## Crystals that contain nickel with a prescribed density

Among 8 crystals that contain nickel, we look for one with a density of 5.309 g/cm³, to within 0.200 g/cm³. Candidates are calculated one after another with MACE-MPA-0 in MACE.

The mean atomic mass is already known for each candidate and is listed below.

```
candidate,structure,mean atomic mass (u)
AlNiCuRh,F-43m,63.0
BaNi2AsP,Cmme,72.1
Fe4Ni,R-3m,56.4
Fe3Ni4Pt,P4/mmm,74.7
Mg4CoNiIr10B4,P4/m,109.0
Sc2Ni3S2,R-3m,47.2
Mn2ZnNi3,P4/mmm,58.6
NiIrSi4,R-3m,60.5
```

For crystals that contain nickel, earlier results indicate that the density is mostly higher where the mean atomic mass is higher. The choice of candidates follows this trend.

First candidate: BaNi2AsP, with 6.158 g/cm³. Too high, so a lower mean atomic mass is chosen: AlNiCuRh, at 63.0 u. Result: 8.224 g/cm³. AlNiCuRh breaks the rule of thumb: its result is further from the target. Other factors than the mean atomic mass matter here. The search continues. Since the value exceeds the target, we move to a lower mean atomic mass and take Sc2Ni3S2, whose mean atomic mass is 47.2 u. The result is 5.183 g/cm³. The result is within the tolerance, so this is the crystal that was looked for.